I used PBE in SIESTA 5.4.2 to find which of 10 crystals that contain gallium reaches a Fermi velocity of 6.56 ×10⁵ m/s. The tolerance was 0.30 ×10⁵ m/s, and each run covered one candidate. I looked up the mean nearest-neighbour distance for each candidate in earlier calculations. The table below lists them.

```
candidate         mean nearest-neighbour distance (Å)
MgGaAgPt (F-43m)                                2.791
GaAuTe2 (P3m1)                                  2.724
GaPb (CsCl type)                                3.261
GaIr2Sb (P-6m2)                                 2.644
SrGaCu2 (R-3m)                                  2.647
GaAuO2 (P3m1)                                   1.988
ZnGaAgPt (F-43m)                                2.743
GaInSb2 (R-3m)                                  2.966
GaInP2 (R-3m)                                   2.657
GaInAs2 (R-3m)                                  2.773
```

I went by a trend seen in earlier results for crystals that contain gallium. Those with a larger mean nearest-neighbour distance mostly have a higher Fermi velocity.

The search began with ZnGaAgPt. That gives 9.92 ×10⁵ m/s. Too high, so I picked SrGaCu2, whose mean nearest-neighbour distance is smaller at 2.647 Å. Its result is 6.45 ×10⁵ m/s. So this is the crystal that meets 6.56 ×10⁵ m/s.